Here the goal is a band gap of 2.6 eV, to within 0.1 eV, among 11 crystals of space group Cc. I did the calculations one by one with LDA in GPAW. The table below gives the known mean atomic mass of each candidate.

```
candidate,mean atomic mass (u)
Li2SO3,15.66
Pd4Ge2SnPb,112.11
Ga2S3,47.13
Li2TeO3,31.58
Nb3AsP2,69.26
TiSiN2O,23.99
Al3AsP2,36.30
Ga3As2P,65.00
Al3BP4,26.96
Be3Te2S,52.38
Li2SeO3,23.47
```

For crystals of space group Cc, earlier results show that those with a higher mean atomic mass mostly have a smaller band gap, so I used that to guide the choice.

I started with Al3AsP2, which gives 1.4 eV.

The value is too low, so Li2SeO3 is tried next for its lower mean atomic mass of 23.47 u. It gives 3.6 eV.

Fitting a straight line to the last two results, the target should be at a mean atomic mass of roughly 29.30 u. The closest remaining candidate is Li2TeO3 (31.58 u), which gives 2.7 eV.

That matches 2.6 eV, so this is the crystal I was after, found in three runs.